Using PBE in SIESTA, we look for the share of Cd replaced by Zn that brings the volume per atom of CdS (wurtzite) to 20.444 Å³, within 0.300 Å³. What we have to work with is a fixed set of settings, namely 0, 16.7, 66.7, 83.3 and 100 %.

The first run is at 66.7 %, and it comes out at 22.303 Å³. Too high, but one run alone doesn't show the direction, so we try 16.7 % next and get 25.165 Å³.

From the last two runs, a straight line suggests about 99 %. So 100 % is next, being the nearest we have, and it comes out at 20.583 Å³. This lands close enough to 20.444 Å³, so we are done after three runs.